The aim of this part of the work was to locate the shear strain between [110] and [001] for which the band gap of GaSb (zinc blende) equals 1.304 eV within a tolerance of 0.005 eV. The calculations were carried out with PBE0 in VASP 6.6.1. Structural relaxation had been carried out separately with r2SCAN before the properties were computed. Since runs are possible only at 0, +0.75, +1.5 and +2.25 %, the answer is restricted to these values.

The search started from 0 %, which gives a value of 1.367 eV.

With the first run at the edge of the range giving too high a value, the search could continue in one direction only, and the run at +1.5 % then gave 1.304 eV.

At +1.5 %, the value of 1.304 eV meets the target of 1.304 eV, after two runs in total.